To find a crystal among 14 crystals of three elements with a maximum zone-centre phonon frequency without LO shift of 386.02 cm⁻¹, within 50.00 cm⁻¹, the candidates were calculated one by one with PET-MAD-S 1.6, using UPET.

For each candidate, the mean nearest-neighbour distance from earlier calculations is collected in the table below.

| candidate | structure | mean nearest-neighbour distance (Å) |
|---|---|---|
| TaNbSi2 | Cmmm | 2.577 |
| ZrAlB4 | Pmmm | 1.998 |
| Sc5GaN6 | Amm2 | 2.083 |
| ScH2F | P4/mmm | 1.964 |
| Ca2AgSb | Heusler | 3.266 |
| Hf5GeN8 | I-4 | 1.977 |
| Ti2ZnSi | Pmmm | 2.731 |
| ZnSiN2 | R3m | 1.776 |
| ZrTiH2 | Pm | 1.916 |
| BaSbH | R3m | 2.160 |
| Si5Sn3C6 | R3m | 1.957 |
| Ge3Sn3N8 | R3 | 1.890 |
| Li2BC2 | I4/mmm | 1.739 |
| MgZn4S5 | I-4m2 | 2.349 |

In selecting candidates, I relied on the trend found earlier for crystals of three elements: those with a larger mean nearest-neighbour distance mostly showed a lower maximum zone-centre phonon frequency without LO shift.

Starting with Ti2ZnSi, the maximum zone-centre phonon frequency without LO shift was found to be 333.36 cm⁻¹. As the result lay below the target, TaNbSi2 was taken next for its smaller mean nearest-neighbour distance of 2.577 Å, and it gave 386.65 cm⁻¹. With this result the crystal being looked for had been found, after two runs.